Screening crystals that contain fluorine for a target band gap

We search 11 crystals that contain fluorine for a band gap of 7.64 eV, within 0.30 eV. One candidate is calculated at a time, with PBE+D3(BJ) in CP2K. The crystal structures were relaxed with PBEsol before these calculations.

Candidates and their known mean atomic mass:

| candidate | structure | mean atomic mass (u) |
|---|---|---|
| SrCa2F6 | I4/mmm | 31.31 |
| LaTeF | P4/nmm | 95.17 |
| KLiSb2F12 | R-3m | 32.35 |
| SrZnF4 | P4/mmm | 38.17 |
| NaAgF2 | P4/mmm | 42.21 |
| LiAgSb2F12 | R-3m | 36.64 |
| AlF3 | ReO3 type | 20.99 |
| Ag4Cl3F | P4/mmm | 69.60 |
| AgF | rock salt | 63.43 |
| MgZnF4 | I4_1md | 27.61 |
| NaAg3F4 | Pm-3m | 52.82 |

The search relies on a rule for crystals that contain fluorine. From earlier results, those with a higher mean atomic mass mostly show a smaller band gap.

The first candidate is LaTeF. Its band gap comes out as 0.44 eV.

This is too low. So a crystal with a lower mean atomic mass is next: SrZnF4, with 38.17 u. It gives 4.08 eV.

Below the target, so we move to a lower mean atomic mass. AlF3 has 20.99 u and gives 7.48 eV.

The target is met by AlF3, with 7.48 eV, after three runs.